Runs with PBE in the unnamed code are used to determine the pressure at which CoSi2 (fluorite) has a lattice parameter a of 5.33 Å, within 0.01 Å. Results can only be obtained for 0, 3, 6 and 12 GPa.

The initial calculation, at 0 GPa, returns 5.36 Å. At this stage the result is too high. It is known that pressure usually shortens the lattice parameters, so the search moved to 6 GPa, which gave 5.30 Å.

On a linear estimate from the two latest runs, the target lies near 3.0 GPa. The nearest setting is 3 GPa, giving 5.33 Å. That is close enough to the target of 5.33 Å, and the search stops after three runs.